Tuning the uniaxial stress of BaTiO3 (R3m) through the strain along [0001] under uniaxial stress

The strain along [0001] under uniaxial stress is varied until the uniaxial stress of BaTiO3 (R3m) lies within 0.4 GPa of 1.7 GPa. The uniaxial stress is obtained with PBEsol in VASP 6.6.1. Only the settings -1.6, -0.8, +0.8 and +1.6 % are available for calculation.

The search starts at -1.6 %, which gives -4.1 GPa. The search has so far given a value that is too low. We used the fact that more stretching needs more tensile stress to choose the next setting. That setting is -0.8 %. The result is -2.0 GPa. A straight line through the last two runs reaches the target at about +0.61 %. The nearest available setting is +0.8 %, which gives 1.8 GPa. This is within the tolerance. The search is complete.